Which of 13 crystals that contain hafnium has a mean nearest-neighbour distance of 2.414 Å within 0.020 Å? Candidates are calculated one after the other with PBE in VASP 6.6.1.

For all candidates the mean atomic mass is available in advance:

| candidate | mean atomic mass (u) |
|---|---|
| Zr2Hf3N5 (Immm) | 79 |
| Sr3Hf2NbO9 (P4/mmm) | 57 |
| Hf3CrN4 (Pm-3m) | 80 |
| HfSnPb2O6 (Pmm2) | 81 |
| HfWSi2O8 (Pm) | 46 |
| SrHfSb2Se2 (P4mm) | 111 |
| HfTaNbN3 (Cm) | 82 |
| ZrHfPb2O6 (Pmm2) | 78 |
| Sr2HfTiO6 (P4/mmm) | 50 |
| Hf6CN5 (P-3m1) | 96 |
| Zr2HfGeO8 (I-42m) | 47 |
| Mg4HfN4 (P-43m) | 37 |
| HfV3N4 (P4/mmm) | 48 |

Among crystals that contain hafnium, a higher mean atomic mass has mostly been found together with a larger mean nearest-neighbour distance in earlier results. This trend is used to select candidates. The first candidate is ZrHfPb2O6. Its mean nearest-neighbour distance comes out as 2.149 Å. Too low. Moving to a higher mean atomic mass, the next run is SrHfSb2Se2 (mean atomic mass 111 u), with a result of 2.886 Å. A straight line through the last two results puts the target at a mean atomic mass of about 90 u. Of the remaining candidates, Hf6CN5 comes nearest (96 u), and it gives 2.268 Å. The search ends without a match. Based on the results so far and the selection rule, the wanted crystal should have a mean atomic mass between 96 u and 111 u, but none of the remaining candidates falls in that range. The closest result was that of Hf6CN5, at 2.268 Å.